At which strain along [010] under uniaxial stress does the mean nearest-neighbour distance of Pb4TeSe2S (C2/m) reach 3.0276 Å, within 0.0005 Å? This is determined here through PBEsol calculations in VASP 6.6.1. The runs were restricted to -1, 0, +1 and +2 %, and no other settings can be evaluated.

The first run, at 0 %, gives 3.0314 Å. At this stage the result is too high. It is known that stretching a crystal usually moves its atoms apart. The search therefore moves to −1 %, where the value is 3.0276 Å. This lies within the tolerance, and the search ends here.